## In6Ni3Ag (P3m1): finding the biaxial strain in the (11-20) plane that gives the wanted mean nearest-neighbour distance

Aim: find the biaxial strain in the (11-20) plane at which In6Ni3Ag (P3m1) has a mean nearest-neighbour distance of 2.63 Å, within 0.01 Å. The runs use PET-MAD-S 1.6 in UPET 0.3.1. Only -3.6, -2.4, -1.2 and 0 % are on offer as run settings.

A first calculation at -3.6 % comes out at 2.55 Å. -1.2 % was chosen next because stretching a crystal usually moves its atoms apart and the last value was too low. It comes out at 2.60 Å.

The last two runs, joined by a straight line, point to roughly +0.2 %. Running at 0 %, the nearest available, gives 2.63 Å. That is near enough to 2.63 Å. Search finished after three runs.